### Searching films that contain silicon for a crystal with a target density of states near the Fermi level

This search looks through 10 films that contain silicon for a density of states near the Fermi level of 0.68 states/eV per atom, within 0.03 states/eV per atom. I ran PBEsol calculations in Quantum ESPRESSO 7.5 for one candidate after another.

The mean nearest-neighbour distance of each candidate is known from earlier calculations and is listed below.

| candidate | crystal structure | film | mean nearest-neighbour distance (Å) |
|---|---|---|---|
| Ru2Si(001) | Pnma | 7.4 Å | 2.42 |
| PdPtSiGe(010) | Pmc2_1 | 12.2 Å | 2.44 |
| TiSi(100) | Cmmm | 7.2 Å | 2.61 |
| MnSi(001) | P2_13 | 6.7 Å | 2.32 |
| NiRuSi4(100) | C2/m | 18.6 Å | 2.32 |
| ZnSiP2(11-20) | R3m | 5.7 Å | 2.23 |
| ZrTiSi2(010) | Pmn2_1 | 6.7 Å | 2.48 |
| NbV2Pt2Si(110) | – | 8 Å, Nb at the surface | 2.48 |
| Pd2SiGe(100) | Pmn2_1 | 3.4 Å | 2.33 |
| NiPtSiGe(110) | P4mm | 7.0 Å | 2.41 |

I guide the choice by a trend seen in earlier results for films that contain silicon: those with a larger mean nearest-neighbour distance mostly have a higher density of states near the Fermi level.

I started with PdPtSiGe(010) and obtained 0.39 states/eV per atom. To bring the value up, I picked TiSi(100), with a larger mean nearest-neighbour distance (2.61 Å), and got 0.68 states/eV per atom. That matches the target of 0.68 states/eV per atom within the tolerance, so this is the crystal I was after.